Share of Te replaced by S and the band gap of WMoTe4 (single layer)

Target: a band gap of 1.72 eV for WMoTe4 (single layer), within 0.04 eV. Variable: share of Te replaced by S. Method: HSEsol in VASP 6.6.1. Before these calculations, the structures were relaxed with PBE. Only the following settings are available: 0, 25, 50, 75 and 100 %.

At 25 %, the first run gives 1.63 eV. This is too low. One run does not show the direction. A second run at 0 % gives 1.50 eV.

From the last two runs, a straight line puts the target at about 42 %. At 50 % the value is 1.74 eV. The target was 1.72 eV. This result is within the tolerance, so the search ends.

The following table gives each run in the order it was made.

```
share replaced (%)  band gap (eV)
25                           1.63
0                            1.50
50                           1.74
```